This section searches for the strain along [100] under uniaxial stress that brings the uniaxial stress of Nb6C5 (C2/m) to -3.848 GPa, to within 0.800 GPa, using PET-OMat-S calculations in UPET. Only the settings -2.4, -1.2, +1.2 and +2.4 % are available for runs.

The first run, at +1.2 %, gives 3.916 GPa. It is known that more stretching needs more tensile stress. As the value obtained so far is too high, the search moves to -2.4 %, and the result there is -8.190 GPa. A straight line through the last two runs reaches the target at about -1.1 %. The nearest available setting is -1.2 %, which gives -4.028 GPa. Since this falls within the tolerance, the search is complete after three runs.